The aim is to find the biaxial strain in the (001) plane at which Ta4C5 (I4/m) has a strain normal to the plane of 0.451 %, within 0.100 %. The runs were made with SevenNet-l3i5 in SevenNet. For this question the available settings are -2, -1, +1 and +2 %. No other values can be computed.

The search starts at +2 %, with a result of −0.943 %. Here the value is too low, and a crystal that is stretched in a plane usually gets thinner across it. This points to −1 % as the next setting, which yields 0.513 %. Since this falls within the tolerance, the search is complete after two runs. Between the runs, the value would equal 0.451 % at roughly −0.87 %.